**A target bulk modulus among crystals that contain scandium**

Target: a bulk modulus of 64.2 GPa, within 5.0 GPa, among 13 crystals that contain scandium. Each candidate is calculated in turn using PET-OMAD-S in UPET 0.3.1. The formation energy of each candidate, from earlier calculations, is listed below.

| candidate | formation energy (eV/atom) |
|---|---|
| ScB3N4 (P-43m) | -0.790 |
| YScIn2N4 (Cm) | -0.881 |
| La2Sc2SiSn (I4mm) | -0.624 |
| Y2Sc3N5 (C2/m) | -1.960 |
| ScIn3 (Cu3Au type) | -0.372 |
| Sc5AlN6 (Cm) | -1.819 |
| YSc5N6 (C2/m) | -2.034 |
| YSc2In2N5 (Amm2) | -1.084 |
| ScAl2In3N6 (P3m1) | -0.704 |
| Sc2Ta2AlGa3Si4 (C2) | -0.361 |
| Sc3AlN4 (P-6m2) | -1.743 |
| Sc2Ge (P6_3/mmc) | -0.682 |
| Sc2Al3In3N8 (Cmm2) | -0.931 |

Earlier results suggest that, within crystals that contain scandium, the bulk modulus is mostly lower where the formation energy is higher. This informs the next choice.

First comes Sc2Ge. Its bulk modulus is 79.7 GPa. The last result is too high, so a crystal with a higher formation energy comes next: ScIn3, at -0.372 eV/atom. It gives 62.9 GPa. Close enough to 64.2 GPa, so this crystal is the one looked for.